We searched 10 crystals of space group P2/m for one with a mean nearest-neighbour distance of 2.91 Å, to within 0.02 Å. Candidates were calculated one after the other with r2SCAN+rVV10 in the unnamed code.

The mean atomic mass of every candidate is known in advance and is listed below.

```
candidate  mean atomic mass (u)
LaYGeI2                   110.8
Bi4Te4SeS                 145.7
TaMoTe4                   131.2
As4Te4SeS                  92.1
HfPdSe4                   100.1
Al2PBrCl2                  39.3
ZrHf2TiS8                  62.7
TiTaAl2                    70.7
PtSnS4                     73.7
HfPtSe2S2                  99.3
```

For crystals of space group P2/m, earlier results indicate that the mean nearest-neighbour distance is mostly larger where the mean atomic mass is higher. The choice of candidates follows this trend. The first candidate is ZrHf2TiS8, whose mean nearest-neighbour distance comes out as 2.50 Å. Since the result is too low, we moved to a higher mean atomic mass and calculated HfPdSe4 (100.1 u), obtaining 2.57 Å. The result falls short of the target, which points to a crystal with a higher mean atomic mass. For Bi4Te4SeS, with 145.7 u, the value is 3.03 Å. The linear estimate based on the last two results is a mean atomic mass of about 133.8 u. We therefore calculated TaMoTe4, whose mean atomic mass of 131.2 u is the closest among those left, and obtained 2.75 Å. After four runs, the search was stopped without a match. Read together with the selection rule, the computed values point to a mean atomic mass between 131.2 u and 145.7 u, but none of the remaining candidates lies in that range. Of all results, that of Bi4Te4SeS came closest, at 3.03 Å.